# Selecting from films that contain selenium a crystal of given ionisation energy

Which of 15 films that contain selenium attains an ionisation energy of 5.163 eV, within a tolerance of 0.050 eV? Candidates are calculated in turn, at the LDA level in CP2K. Structural relaxation had been carried out in advance with PBEsol. From earlier work, the band gap is available for each of the candidates, and is collected in the following table.

<table>
<tr><th>candidate</th><th>crystal structure</th><th>film</th><th>band gap (eV)</th></tr>
<tr><td>SnPb2Se3(11-20)</td><td>P-3m1</td><td>8.5 Å</td><td>0.689</td></tr>
<tr><td>Sb4Te3Se3(010)</td><td>C2/m</td><td>8.3 Å</td><td>0.790</td></tr>
<tr><td>MnZnSe2(11-20)</td><td>P3m1</td><td>6.1 Å</td><td>0.422</td></tr>
<tr><td>ZnCd3Se4(11-20)</td><td>P3m1</td><td>10.5 Å</td><td>1.384</td></tr>
<tr><td>Ge5Te2Se2S(010)</td><td>Cm</td><td>4.0 Å</td><td>1.364</td></tr>
<tr><td>Pb3Te2Se(10-10)</td><td>P-3m1</td><td>11.6 Å</td><td>0.329</td></tr>
<tr><td>GaCuSeS(010)</td><td>Cc</td><td>11.5 Å</td><td>0.987</td></tr>
<tr><td>Sc2SeSO(11-20)</td><td>P6_3mc</td><td>7.1 Å</td><td>1.619</td></tr>
<tr><td>SnPb4Se5(110)</td><td>I4/mmm</td><td>12.1 Å</td><td>0.597</td></tr>
<tr><td>Zn2SeS(11-20)</td><td>R3m</td><td>7.8 Å</td><td>2.118</td></tr>
<tr><td>Pb5TeSe4(11-20)</td><td>R-3m</td><td>8.7 Å</td><td>0.898</td></tr>
<tr><td>Cu2GeSe3(010)</td><td>Cc</td><td>11.8 Å</td><td>0.172</td></tr>
<tr><td>Pb3SeS2(110)</td><td>I4/mmm</td><td>9.0 Å</td><td>0.761</td></tr>
<tr><td>Zn4SeS3(010)</td><td>Cm</td><td>9.6 Å</td><td>2.336</td></tr>
<tr><td>Te8Se(100)</td><td>C2</td><td>14.8 Å</td><td>0.528</td></tr>
</table>

The choice is guided by earlier results for films that contain selenium, in which the ionisation energy is mostly higher where the band gap is larger. Starting with Pb3Te2Se(10-10), one obtains an ionisation energy of 4.745 eV. To raise the result, a candidate with a larger band gap is needed, and Pb5TeSe4(11-20) (0.898 eV) is calculated next, giving 4.980 eV. A straight line through the last two results puts the target at a band gap of about 1.341 eV. Of the remaining candidates, Ge5Te2Se2S(010) comes nearest (1.364 eV), and it gives 5.148 eV. As the value lies within the tolerance of the target, this crystal is the one sought, found after three runs.